The task: find, among 10 crystals that contain arsenic, a crystal whose estimated Vickers hardness is 5.86 GPa, within 0.10 GPa. Each candidate gets its own PBEsol calculation in the unnamed code. Earlier calculations give the bulk modulus of each candidate:

| candidate | structure | bulk modulus (GPa) |
|---|---|---|
| Al2GaSbAs2 | P3m1 | 62.57 |
| AlB3As2P2 | R3m | 120.81 |
| Al6SbAs4P | P3m1 | 69.96 |
| Ga6SbAs5 | P3m1 | 64.85 |
| Al2InAsP2 | Cm | 75.31 |
| AlGa2Sb2As | C222_1 | 57.50 |
| In3As2P | Cmc2_1 | 58.08 |
| B4SbAsP2 | Cm | 141.05 |
| GaInAsP | R3m | 65.48 |
| Ga2AsP | Pmn2_1 | 76.79 |

For crystals that contain arsenic, earlier results link a higher bulk modulus to a higher estimated Vickers hardness in most cases. We let this steer the search.

For Al2GaSbAs2, our first candidate, the estimated Vickers hardness is 5.25 GPa.

Too low. A higher bulk modulus should help, so we try GaInAsP (65.48 GPa) and get 5.26 GPa.

Since the value lies below the target, we move to a higher bulk modulus and take Al6SbAs4P, at 69.96 GPa. It yields 5.54 GPa.

The value is too low. Next comes Al2InAsP2, whose bulk modulus of 75.31 GPa is higher, and it gives 5.86 GPa.

This crystal meets the requirement, and we end the search.